For ZnSb (Pbca), the volume per atom should reach 24.199 Å³, give or take 0.020 Å³. The setting varied is the strain along [100] under uniaxial stress, and each run uses MACE-MPA-0+D3(BJ) in MACE 0.3.16. Runs are available only at the following settings: -2, -1, 0, +1 and +2 %.

The first run, at 0 %, gives 24.298 Å³.

The value so far is too high. Since stretching a crystal usually gives it more volume, the next setting to try is −1 %, and it gives 24.213 Å³.

This result is close enough to the target of 24.199 Å³, and the search stops after two runs.